This entry records a search among 10 crystals that contain aluminium for a volume per atom of 9.75 Å³, within 0.50 Å³. I run PBE+U in VASP 6.6.1 for one candidate at a time. The mean atomic mass is already known for every candidate and is listed below.

| candidate | structure | mean atomic mass (u) |
|---|---|---|
| V4Al6O15 | P1 | 24.23 |
| CaEu2Al3Ge3 | P6_3/mmc | 71.43 |
| Gd8Al3Co | P6_3mc | 116.49 |
| GdAl8Ga2Fe2 | Cmcm | 48.02 |
| Cr3AlAg4O8 | C2/m | 46.40 |
| Na2AlNiF7 | Imma | 24.06 |
| Gd2Al7Ga3 | P6_322 | 59.38 |
| NaCr3Al4O12 | R-3 | 23.94 |
| Zn4CrAlO7 | P6_3/mmc | 34.81 |
| EuAl3Pd2 | P6/mmm | 74.29 |

I rely on a trend seen in earlier results for crystals that contain aluminium: those with a higher mean atomic mass mostly have a larger volume per atom.

1. My first calculation is for Na2AlNiF7. The result is 12.27 Å³.
2. The result is too high. Next is NaCr3Al4O12, whose mean atomic mass is lower at 23.94 u, and it gives 9.42 Å³.

So this is the one, found after two runs.